I ask at which pressure the mean nearest-neighbour distance of ScGaN2 (P4/mmm) reaches 2.165 Å, within 0.002 Å, and answer it with PBE calculations in ABINIT. Only the settings 0, 3, 6 and 12 GPa are open to calculation.

The run at 0 GPa comes first and gives 2.204 Å. Because pressure usually brings the atoms closer together, a value that is too high tells me which side to search. I choose 3 GPa and obtain 2.194 Å.

A linear estimate from the last two runs puts the target near 11.7 GPa. I run at 12 GPa, the closest available setting, and get 2.165 Å. This result lies close enough to 2.165 Å, and the search ends after three runs.